## Finding the biaxial strain in the (001) plane at which HfNiSiGe (Pm) reaches a set mean nearest-neighbour distance

The aim is the biaxial strain in the (001) plane at which the mean nearest-neighbour distance of HfNiSiGe (Pm) comes to 2.4556 Å, within 0.0010 Å. The runs use PBEsol in SIESTA. Calculations are available only at -2.4, -1.2, 0, +1.2 and +2.4 %.

The search starts at 0 %, which gives 2.4516 Å. The current value is too low, and stretching a crystal usually moves its atoms apart. This points to +2.4 % as the next setting. It gives 2.4597 Å. Drawing a straight line through the last two points puts the target near +1.2 %. At +1.2 %, the nearest available setting, the value is 2.4552 Å. That result meets the target of 2.4556 Å within the tolerance. The search stops after three runs.